## The ionisation energy of films with (001) faces: selecting a candidate with a desired value

The search covers 14 films with (001) faces, of which one with an ionisation energy of 8.34 eV, to within 0.20 eV, is required. Each candidate is calculated individually with SCAN in VASP. Prior to these calculations, all structures were relaxed with PBE.

The candidates, together with their band gaps from earlier calculations, are listed below.

```
candidate       crystal structure                    film  band gap (eV)
Si5S2O8(001)                    –   9 Å, S at the surface          3.261
TlI(001)                rock salt                   7.1 Å          3.087
ZnAs(001)                    Pbca                  11.5 Å          0.797
GeO2(001)                P4_12_12                   9.1 Å          2.227
Ti2Ge3O10(001)                  –  7 Å, Ti at the surface          1.949
TiO2(001)                    Pbcn                   9.9 Å          2.895
Cd2P3Cl(001)                 C2/c                  11.3 Å          0.230
Mg2ZnO3(001)                 Immm                  18.1 Å          1.918
Hf2Ge3O10(001)                  –  7 Å, Hf at the surface          1.873
Si2Ge3O10(001)                  –  7 Å, Si at the surface          0.979
Si(001)                   diamond        12.3 Å, H-capped          1.388
SnTe(001)               rock salt                  12.8 Å          0.457
SiO2(001)                P4_12_12                   5.3 Å          3.752
Ga2Ge2O7(001)                C2/c                   4.6 Å          3.134
```

The choice is guided by a trend in earlier results for films with (001) faces: those with a larger band gap mostly show a higher ionisation energy. The first calculation, for TlI(001), gives an ionisation energy of 5.68 eV. This result is too low, so a crystal with a larger band gap is taken next: SiO2(001), with a band gap of 3.752 eV. It gives 8.40 eV. After two runs, SiO2(001) is found to meet the target, with 8.40 eV.